The question is which biaxial strain in the (0001) plane brings the maximum zone-centre phonon frequency without LO shift of ZrTiS4 (P-3m1) to 387.18 cm⁻¹, within 2.00 cm⁻¹. Calculations with LDA in CP2K answer it. Runs are possible only at -2.4, -1.2, 0, +1.2 and +2.4 %.

Starting at 0 % yields 376.06 cm⁻¹. This undershoots the target. A second setting, +1.2 %, tests the direction. The result is 365.86 cm⁻¹.

Fitting a straight line to the last two points puts the target at about -1.3 %. The run at -1.2 %, the nearest option, gives 386.09 cm⁻¹. This is within the tolerance. The search ends.

For reference, each run from the steps above is listed here in sequence.

| strain (%) | max. phonon at Γ, no LO shift (cm⁻¹) |
|---|---|
| 0 | 376.06 |
| 1.2 | 365.86 |
| -1.2 | 386.09 |